The aim was to find the biaxial strain in its plane for which WMo2S6 (single layer) has an electron affinity of 4.16 eV, to a tolerance of 0.02 eV. Calculations were carried out with PBEsol in VASP. Runs are available at 0, +0.8, +1.6 and +2.4 % and at no other settings.

At +2.4 %, the initial run gave a value of 4.42 eV.

An extreme setting was used for the first run, and its value exceeded the target. The remaining candidates therefore all lay to one side of it. Moving to +1.6 % gave 4.29 eV.

A linear estimate based on the last two runs places the target near +0.80 %. We therefore calculated at +0.8 %, the closest available setting, and obtained 4.17 eV.

With this value inside the tolerance, the search was concluded.